The aim of this search is the biaxial strain in its plane that brings the mean nearest-neighbour distance of HfTeSe (single layer) to 2.7818 Å within 0.0010 Å. All runs use PBE in VASP. I can only run calculations at the following settings: 0, +1.2, +2.4 and +3.6 %.

I started at 0 %, which gives 2.7542 Å. The value so far was too low. Since stretching a crystal usually moves its atoms apart, I moved to +2.4 %, on the side this points to, and obtained 2.7723 Å. Drawing a straight line through the last two results, I estimate the target at roughly +3.7 %. I ran the closest available setting, +3.6 %, and got 2.7817 Å. This meets the target within the tolerance, so I concluded the search after three runs.